### ZnTe (wurtzite): finding the strain along [0001] under uniaxial stress for a given volume per atom

Which strain along [0001] under uniaxial stress gives ZnTe (wurtzite) a volume per atom of 27.904 Å³, within 0.020 Å³? Runs with PBEsol in Quantum ESPRESSO 7.5 settle this. Restrict the search to -3, -2, -1 and 0 %, since these are the only settings at which runs can be carried out.

Starting at -3 %, the calculation gives 27.475 Å³. At present the value is too low. It is known that stretching a crystal usually gives it more volume, so the search moves to -2 %. This gives 27.616 Å³.

A straight line through the two latest results meets the target near 0.0 %, so the next run is at 0 %: 27.911 Å³. That lies within the tolerance, and the search is complete after three runs.